Looking for the thickness of a film with (11-20) faces that gives HgZnTe2 (R3m) the wanted minimum direct gap

Looking for the thickness of a film with (11-20) faces that puts the minimum direct gap of HgZnTe2 (R3m) at 1.69 eV to within 0.04 eV, using PBE+D3(BJ) calculations in CP2K. All geometries had been relaxed with PBE before this step. The available settings are limited to 4.5, 6.8, 9.1 and 11.3 Å, and the answer must be sought among these.

The first run, at 11.3 Å, gives 0.82 eV.

First run was at the edge of the available settings, and the value fell short. That leaves only settings on one side to try. Running 6.8 Å next: 1.05 eV.

Still not there, though the direction is right. At 4.5 Å we get 1.71 eV.

This falls within the tolerance of the target, and the search ends after three runs.